This search finds the biaxial strain in the (001) plane for which HfO2 (P4_2/nmc) reaches a mean nearest-neighbour distance of 2.0904 Å, with a tolerance of 0.0020 Å. Runs use rev-vdW-DF2 in CP2K. The answer must come from runs at 0, +1.5, +3 and +4.5 %, since these are the only settings that can be computed.

A first calculation at 0 % yields 2.0542 Å. The value is too low. Since stretching a crystal usually moves its atoms apart, the next run uses +3 %, which gives 2.0864 Å. Not far enough yet. A run further on, at +4.5 %, gives 2.0971 Å. Look at +3 % and +4.5 %. No other setting lies between them. The target of 2.0904 Å falls between their results. But both results miss the tolerance. So the search ends with +3 % as the closest, at 2.0864 Å. Drawing a straight line between the two results gives about +3.6 %.